We want to find the biaxial strain in the (001) plane at which Mg4Te2SeS (P-42m) has a mean nearest-neighbour distance of 2.5411 Å, to within 0.0005 Å, using LDA calculations in GPAW 26.7.0. Calculations are available only at the following settings: -1, -0.5, 0, +0.5 and +1 %.

The first run, at 0 %, gives 2.5459 Å. The value so far is too high. Since stretching a crystal usually moves its atoms apart, the next setting to try is -0.5 %, which gives 2.5435 Å. The last two runs, joined by a straight line, suggest about -1.00 %. We therefore try -1 %, the nearest available setting, which gives 2.5410 Å. The result lies within the tolerance of the target value, so no further runs are needed.

To summarise the procedure, the runs are set out below in the order in which they were carried out.

```
strain (%)  mean nearest-neighbour distance (Å)
0                                        2.5459
-0.5                                     2.5435
-1                                       2.5410
```